The search determines the share of Zn replaced by Mg at which the lattice parameter c of ZnCdTe2 (P3m1) reaches 7.3255 Å to within 0.0070 Å, using PBEsol calculations in VASP. The computed data cover only the settings 0, 33.3, 66.7 and 100 %.

Run one, at 66.7 %, gives 7.3974 Å. This is too high, and the direction is not yet known, so a second run is made at 100 %, giving 7.4635 Å. A linear estimate places the target at about 30 %. The run at the nearest setting, 33.3 %, yields 7.3544 Å. By a straight line through the two latest runs, the target lies at about 16 %, so 0 % is next, giving 7.3252 Å. This meets the target within the tolerance and concludes the search.